At what strain along [010] under uniaxial stress does the volume per atom of NaGe2N3 (Cmc2_1) come to 12.57 Å³? A result within 0.01 Å³ is accepted, and each run is made with PBE in Quantum ESPRESSO 7.5. The settings at which a calculation may be performed are restricted to -2.25, -1.5, -0.75 and 0 %.

A starting value of 12.61 Å³ is obtained at 0 %.

The next setting is fixed by the observation that stretching a crystal usually gives it more volume. As the present value is too high, the run is made at -0.75 %. It gives 12.57 Å³. This is within the tolerance, and the search is ended.